Our task is to find, among 12 crystals that contain indium, a crystal whose minimum direct gap is 5.07 eV, within 0.20 eV. Each candidate is calculated in turn with PBE0, using VASP 6.6.1. Before these calculations, the structures were relaxed with a different method, PBE. Before any calculation, we already know the mean atomic mass of each candidate, as listed below.

| candidate | structure | mean atomic mass (u) |
|---|---|---|
| In2AsP | P3m1 | 83.9 |
| Ga3InAs4 | P-43m | 78.0 |
| AlInO3 | R32 | 38.0 |
| LuIn3O6 | R3 | 61.5 |
| GaInAsP | Pmm2 | 72.6 |
| ScInCu2O4 | P-3m1 | 43.9 |
| Al4In2Sb4AsP | P3m1 | 77.5 |
| AlGa2InSb4 | R3m | 96.0 |
| AlIn2Cu3O6 | C2/m | 45.3 |
| ScAlInN3 | P3m1 | 38.1 |
| LiInTl2Cl6 | P-3m1 | 74.3 |
| InSb | zinc blende | 118.3 |

For crystals that contain indium, earlier results suggest that mean atomic mass and minimum direct gap mostly move in opposite directions. A candidate with a higher mean atomic mass is therefore likely to have a smaller minimum direct gap, and we choose accordingly. The search opens with InSb. Its minimum direct gap is 0.67 eV. Since we are below the target, we choose a crystal with a lower mean atomic mass. LuIn3O6, at 61.5 u, gives 4.07 eV. A straight line through the last two results puts the target at a mean atomic mass of about 44.8 u. Among the crystals left, AlIn2Cu3O6 comes nearest, with 45.3 u, and it gives 2.73 eV. The result for AlIn2Cu3O6 moved away from the target, against the rule of thumb, so the mean atomic mass is not all that counts. We continue the search. We fall short of the target, so the next candidate is AlInO3, with a lower mean atomic mass of 38.0 u. Its result is 4.97 eV. The search is finished, since this crystal comes close enough to 5.07 eV. It took four runs.